We seek a crystal with an electron affinity of 4.1 eV, within 0.1 eV, among 10 films that contain magnesium. Each candidate is calculated in turn with PBE, using SIESTA. All calculations start from structures that had been relaxed with PBEsol.

The starting point is the band gap of each candidate, taken from earlier calculations. The table lists them.

| candidate | crystal structure | film | band gap (eV) |
|---|---|---|---|
| MgHgTeSe(11-20) | R3m | 11.1 Å | 1.268 |
| Mg3ZnO4(110) | P4/mmm | 6.3 Å | 2.615 |
| MgCuO2(100) | Pmn2_1 | 6.6 Å | 0.448 |
| MgGeO3(001) | C2/c | 5.1 Å | 2.824 |
| MgHgO2(11-20) | P3m1 | 6.7 Å | 1.565 |
| CaMg2Sb2(0001) | P-3m1 | 7.5 Å | 1.530 |
| MgTiO3(0001) | – | 9 Å, Mg at the surface | 3.675 |
| MgTi2SnO6(0001) | – | 9 Å, Sn at the surface | 2.876 |
| MgZnHgTe3(100) | Imm2 | 11.2 Å | 1.501 |
| MgCd3Te2S2(11-20) | R3m | 8.7 Å | 1.762 |

Among films that contain magnesium, a larger band gap mostly goes with a smaller value of the electron affinity, according to earlier results. The search uses this relation. For the first candidate, MgTiO3(0001), the electron affinity is 2.2 eV. Too low a value calls for a smaller band gap. The candidate MgCd3Te2S2(11-20), with 1.762 eV, is calculated next and gives 3.8 eV. Fitting a straight line through the last two results points to a band gap of about 1.403 eV. MgZnHgTe3(100) is the closest candidate left, at 1.501 eV, and gives 3.6 eV. The result for MgZnHgTe3(100) moved away from the target, against the rule of thumb. The band gap is therefore not all that counts. The search goes on. Since the result is too low, a candidate with a smaller band gap is chosen. MgHgTeSe(11-20) has a band gap of 1.268 eV and gives 4.1 eV. It meets the target of 4.1 eV within the tolerance. The search ends after four runs.